Goal: find the strain along [001] under uniaxial stress at which the mean nearest-neighbour distance of Pb3TeS2 (I4/mmm) reaches 2.894 Å, within 0.002 Å. We run LDA calculations in Quantum ESPRESSO. The only settings we can calculate are -1.5, -1, -0.5 and 0 %.

Starting point -1.5 %. Result: 2.884 Å. We know that stretching a crystal usually moves its atoms apart. With the value too low, the next setting is -0.5 %, and it returns 2.906 Å. The linear estimate from the last two runs points to -1.05 %. We run at -1 %, the closest setting we have, and get 2.895 Å. That lies close enough to 2.894 Å, and the search ends after three runs.